Adjusting pressure to reach a chosen lattice parameter a for HfAg2MoF12 (Cmmm)

Runs with rev-vdW-DF2 in Quantum ESPRESSO 7.5 are used to pin down the pressure at which the lattice parameter a of HfAg2MoF12 (Cmmm) equals 7.1634 Å, to within 0.0100 Å. Only 0, 1.5, 3 and 6 GPa are on offer as run settings.

First run at 0 GPa: 7.2405 Å. Because pressure usually shortens the lattice parameters, and the current value is too high, 3 GPa is the setting to try next. It gives 7.1068 Å. Drawing a straight line through the last two points puts the target near 1.7 GPa. We run the nearest available setting, 1.5 GPa, and get 7.1693 Å. That is within the tolerance of the target, so the search stops here after three runs.